# Selecting from films that contain silicon by minimum direct gap

We look among 13 films that contain silicon for one with a minimum direct gap of 0.83 eV, within 0.10 eV. The candidates are calculated one after the other with r2SCAN, using the unnamed code. The following table shows the mean nearest-neighbour distance of the candidates, as found in earlier calculations.

```
candidate       crystal structure                              film  mean nearest-neighbour distance (Å)
Si3SnF(100)                     –  13 Å, H-capped, F at the surface                                 2.12
Cu2SiTe3(100)                Imm2                             4.2 Å                                 2.47
Si6GeC(11-20)                 R3m                             3.7 Å                                 2.10
Si7C(010)                      Cm                             3.6 Å                                 2.03
KAgSiO3(001)                 C2/c                             7.5 Å                                 1.88
Zn2SiO4(010)                 Pbam                            14.0 Å                                 1.83
Mg4SiGe(101)               P4/mmm                            10.9 Å                                 2.71
Si3As3N(0001)              P6_3/m                             5.7 Å                                 2.06
SiS2(110)                   I-42d                            13.6 Å                                 2.10
ZnSiO3(11-20)                 R-3                             9.5 Å                                 1.77
MgSiO3(001)                  C2/m                            11.1 Å                                 1.69
Cd2SiSnP4(100)                I-4                             5.8 Å                                 2.36
ThHfSi2O8(100)              I-4m2                             6.9 Å                                 1.73
```

The choice is guided by earlier results for films that contain silicon, in which those with a larger mean nearest-neighbour distance mostly have a smaller minimum direct gap. For the first candidate, Si3As3N(0001), the minimum direct gap comes out at 1.27 eV. Since the value exceeds the target, the next candidate should have a larger mean nearest-neighbour distance. This is Si3SnF(100), at 2.12 Å, which yields 0.97 eV. As the result lies above the target, the next choice is Cu2SiTe3(100), with a larger mean nearest-neighbour distance of 2.47 Å. It gives 0.88 eV. This is the crystal that was sought, so the search stops after three runs.